At which pressure does the density of Sr3Hf2O7 (I4/mmm) reach 7.221 g/cm³, within 0.020 g/cm³? Calculations with PET-MAD-S 1.6 in UPET answer this. The available runs use 0, 2.5, 5, 7.5 and 10 GPa, and nothing lies in between.

The first run, at 0 GPa, gives 6.895 g/cm³. The current result is too low. Since pressure raises the density, the next run moves to 2.5 GPa, which gives 7.013 g/cm³. A straight line through the last two runs reaches the target at about 6.9 GPa. The nearest available setting is 7.5 GPa, and it gives 7.233 g/cm³. That is close enough to the target of 7.221 g/cm³, and the search ends here.